For CoPdGe2 (Pmn2_1), the question is which strain along [100] under uniaxial stress gives a volume per atom of 14.32 Å³ within 0.01 Å³. It is answered with PBEsol calculations, run in GPAW 26.7.0. Runs are possible at -1.5, 0, +1.5 and +3 %, and not at any setting in between.

The result of the first run, at 0 %, is 14.28 Å³. It is known that stretching a crystal usually gives it more volume. As the value obtained so far is too low, the search moves to +3 %, and the result there is 14.36 Å³. Drawing a straight line through the two latest points puts the target at roughly +1.5 %. At +1.5 %, the nearest available setting, the result is 14.32 Å³. This meets the target of 14.32 Å³ within the tolerance, and no further runs are needed.